The aim is the thickness of a film with (11-20) faces at which ZnAlPS (R3m) has a minimum direct gap of 2.333 eV, within 0.010 eV. Runs with r2SCAN+D3(BJ)-ATM in the unnamed code are used to find it. Runs are available only at 5.7, 9.6, 13.4 and 17.2 Å.

The run at 5.7 Å comes first and gives 1.500 eV.
The starting setting lay at the limit of the range, and its value was below the target. All remaining candidates lay on one side of it. 9.6 Å was tried next and gave 2.340 eV.
This meets the target of 2.333 eV within the tolerance, and the search stops after two runs.